# Search over biaxial strain in the (001) plane for a target volume per atom in KCdSb (P4/nmm)

The question was at which biaxial strain in the (001) plane the volume per atom of KCdSb (P4/nmm) reaches 31.20 Å³, within 0.06 Å³. We answered it with PBEsol calculations in GPAW. Calculations could be set up at 0, +1, +2 and +3 % and at no other settings.

A first run was made at 0 % and gave 30.86 Å³. Because stretching a crystal usually gives it more volume and the last result was too low, the next setting followed directly: +2 %. Its run gave 31.61 Å³. Drawing a straight line through the last two results put the target near +0.9 %. The closest setting we could use was +1 %. It gave 31.24 Å³. It lay within the tolerance, and the search stopped there.